At what biaxial strain in the (100) plane does the mean nearest-neighbour distance of SnSiO4 (Pmn2_1) come to 1.847 Å, within 0.001 Å? This is settled by calculations with UPET using PET-MAD-S 1.6. Because runs can be performed only at -0.75, 0, +0.75 and +1.5 %, the discussion that follows is confined to these settings.

The first run, at 0 %, gives 1.855 Å. The result so far was too high, and since stretching a crystal usually moves its atoms apart, the next run used -0.75 %, which gave 1.847 Å. The result is therefore close enough to the target, and the search concluded after two runs.